Our task is to find, among 11 crystals that contain tin, a crystal whose Debye temperature equals 410.5 K within 10.0 K. Calculations with PET-OMat-S in UPET 0.3.1 are carried out for one candidate at a time.

We begin from the values of mean nearest-neighbour distance found in earlier calculations, which are given for each candidate in the table.

\begin{tabular}{lr}
\hline
candidate & mean nearest-neighbour distance (Å) \\
\hline
CdSnPbSe3 (Cm) & 2.9084 \\
CdSnP2 (P3m1) & 2.5367 \\
CoSnPb (Ima2) & 2.7830 \\
HfTi5Sn4 (P4/m) & 2.7888 \\
Si12SnC3 (P3m1) & 2.1103 \\
Ge2SnTe2Se (Cm) & 2.8030 \\
Zn4SnS5 (R3m) & 2.4003 \\
NiAuSn2 (R3) & 2.6357 \\
CoSn (CsCl type) & 2.7321 \\
MgAuSn (half-Heusler) & 2.8235 \\
Si9GeSn2 (Cm) & 2.4092 \\
\hline
\end{tabular}

Among crystals that contain tin, a larger mean nearest-neighbour distance has mostly gone together with a lower Debye temperature in earlier results. We use this tendency to choose among the candidates.

The search starts at Ge2SnTe2Se, whose calculated Debye temperature is 178.8 K. Since the value is too low, the next candidate should have a smaller mean nearest-neighbour distance. We choose Zn4SnS5 (2.4003 Å), which gives 315.4 K. Joining the last two results by a straight line, we expect the target at a mean nearest-neighbour distance of roughly 2.1199 Å. Among the candidates left, Si12SnC3 (2.1103 Å) is nearest, and its result is 556.6 K. Let us summarize the search. Following its rule and the results gathered, one expects the desired crystal to have a mean nearest-neighbour distance no lower than 2.1103 Å and no higher than 2.4003 Å. Inspection of the remaining candidates shows that none has a mean nearest-neighbour distance in this interval, so the search yields no crystal. For comparison, Zn4SnS5 gave the closest value, 315.4 K, over the three runs carried out.